# Search over biaxial strain in the (010) plane for the target mean nearest-neighbour distance of MgSiN2 (Pna2_1)

Target: a mean nearest-neighbour distance of 1.8513 Å for MgSiN2 (Pna2_1), tolerance 0.0008 Å. Variable: biaxial strain in the (010) plane. Calculations: PET-OMat-S in UPET. Only the settings 0, +1, +2 and +3 % can be run.

At 0 %, the first result is 1.8353 Å. The current value is too low. Since stretching a crystal usually moves its atoms apart, the next run uses +2 %. It gives 1.8465 Å.

A straight line through the last two runs reaches the target at about +2.9 %. The nearest available setting is +3 %, which gives 1.8513 Å. This is within tolerance of the target, and the search ends.

The table below lists every run described above, in order of execution.

<table>
<tr><th>strain (%)</th><th>mean nearest-neighbour distance (Å)</th></tr>
<tr><td>0</td><td>1.8353</td></tr>
<tr><td>2</td><td>1.8465</td></tr>
<tr><td>3</td><td>1.8513</td></tr>
</table>